Using PBE in VASP, we look for a crystal with a volume per atom of 17.886 Å³, within 1.000 Å³, among 10 crystals of space group P-6m2. The candidates are calculated one by one. The table below lists the mean atomic mass of each candidate, which is already known.

| candidate | mean atomic mass (u) |
|---|---|
| Cr3Fe3Bi2 | 92.69 |
| In2CdSnO6 | 55.68 |
| Ga2InCuO4 | 47.73 |
| Mg3BiAs2P | 66.10 |
| NiCuIr2 | 126.67 |
| Cu2SeS | 59.53 |
| KBa6Sc | 113.50 |
| Ba3BiP | 130.39 |
| Ti7Nb2 | 57.88 |
| Mn2PbSb | 109.71 |

For crystals of space group P-6m2, a higher mean atomic mass mostly goes with a larger volume per atom, according to earlier results. This helps us decide which candidate to try.

Our first run is for Mn2PbSb, which gives 21.298 Å³. Since we are above the target, we move to a lower mean atomic mass and try Mg3BiAs2P, with a mean atomic mass of 66.10 u. This gives 30.159 Å³. Mg3BiAs2P does not follow the rule of thumb and moves us away from the target. The mean atomic mass is only a rough guide, so we carry on. Since we are above the target, we move to a lower mean atomic mass and try In2CdSnO6, with a mean atomic mass of 55.68 u. This gives 14.430 Å³. From a linear estimate based on the last two runs, the target should lie at a mean atomic mass near 57.97 u. The closest candidate left is Ti7Nb2, with 57.88 u. Its result is 17.372 Å³. We are within the tolerance now, so the search stops here with this crystal after four runs.